**Solving for biaxial strain in its plane: the band gap of PtSeS (single layer)**

The task: find the biaxial strain in its plane at which PtSeS (single layer) has a band gap of 1.136 eV, to within 0.020 eV. We compute with LDA in GPAW. We take the crystal structures from an earlier relaxation with PBEsol. Runs are possible at 0, +1.2, +2.4 and +4.8 %, and at no other setting.

We begin with 0 %. The result is 1.480 eV. We start at the end of the available settings, and the value comes out too high. The remaining settings all lie on one side, so we take +2.4 % next and find 1.332 eV. The linear estimate from the last two runs points to about +5.6 %. We run at +4.8 %, the closest available setting, and obtain 1.141 eV. The result meets the target 1.136 eV within the tolerance, and we stop here after three runs.